At which biaxial strain in the (0001) plane does LiSbTe2 (R-3m) have a volume per atom of 28.0 Å³, within 0.1 Å³? The calculations below, done with PBE in VASP, answer this. Settings other than -3, -2, -1 and 0 % cannot be run.

The first setting is 0 %. The result is 28.7 Å³.

The value so far is too high. Since stretching a crystal usually gives it more volume, the next run was -2 %, which gave 28.0 Å³. This lies within the tolerance of the target, which ends the search.